Finding the right biaxial strain in the (001) plane for a chosen minimum optical phonon frequency in TiFe2Sn (Heusler)

For TiFe2Sn (Heusler), the aim is a minimum optical phonon frequency of 223 cm⁻¹, within 1 cm⁻¹. The question is what biaxial strain in the (001) plane gets there, and PET-OMat-S calculations in UPET answer it. Runs are possible at -2.4, -1.6, -0.8 and 0 %, and at no other settings.

Starting at 0 %, the calculation gives 226 cm⁻¹.
With the first run at a limit of the range and its value too high, the remaining candidates all lie on one side. Trying −1.6 % next gives 219 cm⁻¹.
Going by a straight line through the last two runs, the target should be near −0.69 %. The nearest setting, −0.8 %, produces 223 cm⁻¹.
This lands close enough to the target of 223 cm⁻¹, and the search stops there.